The question is at which pressure the volume per atom of Cu3AsSe4 (I-42m) comes to 19.035 Å³ to within 0.060 Å³. It is answered by calculations with LDA in Quantum ESPRESSO. The available settings are limited to 0, 1.5, 3 and 6 GPa, and each run uses one of these.

The first run is made at 3 GPa and gives 19.599 Å³. At this stage the result is too high, and pressure lowers the volume per atom. Setting 6 GPa is therefore run next. It gives 19.059 Å³. That lies within the tolerance, and no further runs are needed.